Searching crystals of space group P-43m for a wanted lattice parameter a

I looked for a lattice parameter a of 4.4169 Å, within 0.0700 Å, among 9 crystals of space group P-43m. Each candidate was calculated in turn, using rev-vdW-DF2 in Quantum ESPRESSO 7.5. For guidance I used the mean atomic mass, which is known for all of them:

| candidate | mean atomic mass (u) |
|---|---|
| Ga4N | 58.6 |
| SnI4 | 125.3 |
| ZrI4 | 119.8 |
| Ga4C | 58.2 |
| GeBr4 | 78.4 |
| PbBr4 | 105.4 |
| SnCl4 | 52.1 |
| SiBr4 | 69.5 |
| SnBr4 | 87.7 |

For crystals of space group P-43m, earlier results show a clear trend. A higher mean atomic mass usually means a larger lattice parameter a. So I picked candidates with that in mind.

Ga4C came first, with a result of 4.3423 Å.

That falls short. A crystal with a higher mean atomic mass should help, so I ran Ga4N, whose mean atomic mass is 58.6 u. It gave 4.3864 Å.

This one fits, so I stopped here.